**Searching among crystals that contain strontium for a crystal with a prescribed minimum direct gap**

In this protocol the minimum direct gap of 12 crystals that contain strontium is calculated one crystal after the other with PBE0 in VASP until one of them reaches 4.1 eV within 0.2 eV. All calculations start from crystal structures that had been relaxed beforehand with PBE.

The candidates are listed below together with their mean atomic mass, which is known beforehand.

| candidate | structure | mean atomic mass (u) |
|---|---|---|
| K5Sr2Bi3 | I4/mmm | 99.77 |
| SrTi2PbO6 | Pmm2 | 48.65 |
| Sr2HfTiO6 | I4/m | 49.76 |
| BaSrZr2O6 | P4/mmm | 50.34 |
| Sr2ZrTiO6 | I4/m | 41.03 |
| SrCaTi2O6 | P4/mmm | 31.94 |
| SrSnO3 | Pnma | 50.87 |
| Sr2TiSnO6 | Fm-3m | 43.78 |
| Sr3Ti2PbO9 | P4/mmm | 47.32 |
| Sr2TiPbO6 | P4/mmm | 52.63 |
| K5Sr2As3 | I4/mmm | 59.55 |
| Sr2TiSnO6 | I4/m | 43.78 |

In earlier results for crystals that contain strontium, those with a higher mean atomic mass have mostly shown a smaller minimum direct gap, and the selection of candidates relies on this.

The calculation for K5Sr2As3, the first candidate, yields 1.4 eV. To raise the value toward the target, a crystal with a lower mean atomic mass is chosen next: SrCaTi2O6, at 31.94 u, which gives 4.2 eV. That agrees with the target of 4.1 eV closely enough, so this is the crystal in question, and the search stops.